For HfN (rock salt), the mean nearest-neighbour distance should come to 2.2276 Å, within 0.0010 Å, and the task is to find the biaxial strain in the (001) plane that does this. Calculations are made with PBEsol in the unnamed code. For reference, the settings that can be run are 0, +1, +2 and +3 %. Values in between cannot be computed directly.

Starting at 0 %, the calculation gives 2.2509 Å.

The starting point was the extreme setting, and the value it produced was too high. Because no setting lies further out, the remaining candidates are all on one side. Running +2 % gives 2.2345 Å.

From the last two runs, a linear estimate gives +2.8 %. The closest setting available is +3 %, and it gives 2.2275 Å.

With 2.2275 Å at +3 %, the target of 2.2276 Å is met. The search used three runs.